We searched for the pressure that gave LaLuO3 (R-3c) a minimum direct gap of 3.68 eV, within 0.01 eV. The calculations used PBEsol in VASP. Runs were possible only at 0, 4, 8, 12 and 16 GPa.

We started at 0 GPa. The result was 3.82 eV.
The first run had used the setting at one end of the range. Its result was too high. Only settings on one side were left. The next was 8 GPa. It gave 3.78 eV.
That moved toward the target, but too little. We went further, to 12 GPa. It gave 3.73 eV.
A linear estimate put the target at about 16.0 GPa. The next run used 16 GPa, the nearest setting. Result: 3.68 eV.
This lay within the tolerance of the target, so we stopped.